### Finding a set density among crystals of space group P4/mmm that contain sulfur

Among 12 crystals of space group P4/mmm that contain sulfur, which one has a density of 4.94 g/cm³, within 0.10 g/cm³? MACE-MPA-0 calculations in MACE 0.3.16 are run for one candidate at a time.

Known mean atomic mass for each candidate:

```
candidate   mean atomic mass (u)
Zn2TeS                      72.6
EuHfSO2                     78.9
CdPb3Te2S2                 131.7
Mg2Cd2SO3                   44.2
Mg2CdSnS4                   51.0
Zn4As2S                     63.3
CdHg3Te2S2                 129.2
CaRuSO2                     41.0
KGdIr2S6                    77.3
BaPbSO2                     81.7
Li4SeS                      23.1
GeSnTeS                     87.8
```

In earlier data on crystals of space group P4/mmm that contain sulfur, candidates whose mean atomic mass is higher mostly also have a density that is higher. The next pick relies on this.

EuHfSO2 is calculated first. It gives 7.57 g/cm³.

The result is above the target. Li4SeS has a lower mean atomic mass (23.1 u) and is tried next. It gives 2.25 g/cm³.

A straight line through the last two points meets the target near a mean atomic mass of 51.3 u. Among those left, Mg2CdSnS4 is nearest with 51.0 u. Its result is 4.08 g/cm³.

A linear estimate from the last two results gives a mean atomic mass of about 64.1 u. The nearest candidate left is Zn4As2S (63.3 u). Result: 5.27 g/cm³.

The search ended without a match after four runs. The results so far and the search rule place the wanted mean atomic mass between 51.0 u and 63.3 u. None of the untried candidates falls in that range. The closest result was that of Zn4As2S, with 5.27 g/cm³.